This record covers a search among 10 crystals of space group Pm that contain nitrogen for an estimated Vickers hardness of 9.83 GPa within 0.30 GPa. The estimated Vickers hardness of each candidate was calculated individually, using PET-OMat-S in UPET 0.3.1. The table below records the bulk modulus of each candidate, as obtained in earlier calculations.

| candidate | bulk modulus (GPa) |
|---|---|
| Al3InP2N2 | 107.8 |
| Si5SnN8 | 175.5 |
| AlIn7AsN7 | 106.6 |
| AlGaPN | 101.7 |
| Ge2SnN4 | 106.5 |
| AlGa2BP2N2 | 123.1 |
| AlGaB2N4 | 233.9 |
| AlGa3In2N6 | 147.9 |
| Ga3InAs2N2 | 84.3 |
| GaIn3As2N2 | 75.6 |

Earlier results for crystals of space group Pm that contain nitrogen showed that those with a higher bulk modulus mostly had a higher estimated Vickers hardness. This trend was used to choose the next candidate.

1. Run one was done for Al3InP2N2 and gave 8.45 GPa.
2. To bring the value up, a higher bulk modulus was needed. AlGa3In2N6, at 147.9 GPa, was calculated and returned 12.73 GPa.
3. Drawing a straight line through the last two points gave a bulk modulus of about 120.7 GPa. AlGa2BP2N2, with 123.1 GPa, was nearest among those left and yielded 12.12 GPa.

The search was closed after three runs with no crystal found. The guiding rule and the results placed the required bulk modulus between 107.8 GPa and 123.1 GPa. No remaining candidate had a bulk modulus in that interval. The nearest value recorded was 8.45 GPa, for Al3InP2N2.